The question addressed here is which volume per atom gives Ru (diamond) a pressure of 15 GPa, to within 2 GPa. Runs are carried out with RPBE in VASP. Calculations can be run only at the following settings: 18.178, 19.004, 19.83, 20.285, 20.657, 21.483, 22.309 and 23.135 Å³.

The first run, at 22.309 Å³, gives -10 GPa. It is known that a smaller volume means a higher pressure. With the present value too low, the search therefore moves to 20.285 Å³, which returns 3 GPa.

A straight line through the last two runs reaches the target at about 18.42 Å³. The nearest available setting is 18.178 Å³, which gives 27 GPa. On a linear estimate from the two most recent runs, the target lies near 19.23 Å³. A run at 19.004 Å³, the nearest available setting, gives 16 GPa. This falls within tolerance, so the search is complete after four runs.